Goal: a formation energy of −0.43 eV/atom, within 0.10 eV/atom, among 10 crystals of space group R3. The formation energy comes from PBEsol calculations in VASP, one candidate at a time. The following table shows the volume per atom of the candidates, as obtained in earlier calculations.

\begin{tabular}{lr}
\hline
candidate & volume per atom (Å³) \\
\hline
KLiNb2O6 & 12.395 \\
Li7ZrO6 & 9.653 \\
MgSc2HfO6 & 11.463 \\
V2RuBiO6 & 10.919 \\
Cd3Au9Sn2Pb & 20.942 \\
Y2ScInO6 & 13.095 \\
Ti2AlGaO6 & 9.844 \\
ScInO3 & 12.877 \\
NiPd3Si4 & 13.338 \\
PdPt3Te3Se5 & 20.939 \\
\hline
\end{tabular}

Earlier results for crystals of space group R3 show that those with a larger volume per atom mostly have a higher formation energy. This guides the choice of the next candidate.

First candidate: KLiNb2O6, with a formation energy of −2.61 eV/atom. Below target. The next choice is PdPt3Te3Se5, with a larger volume per atom of 20.939 Å³, giving −0.28 eV/atom. The result is above the target. I turn to a crystal with a smaller volume per atom, NiPd3Si4 (13.338 Å³), which gives −0.44 eV/atom. This is the crystal that was looked for, so the search ends here.